Calculations with MACE-MPA-0 in MACE 0.3.16 are used to find the strain along [001] under uniaxial stress at which the volume per atom of SiO2 (Pna2_1) equals 15.795 Å³ within 0.020 Å³. The available settings are -0.8, 0, +0.8 and +1.6 %. No other setting can be run.

The search begins at 0 %, with a result of 15.677 Å³. It is known that stretching a crystal usually gives it more volume. Because the current value is too low, the next run used +0.8 % and obtained 15.791 Å³. Since the result is within the tolerance, the search ends.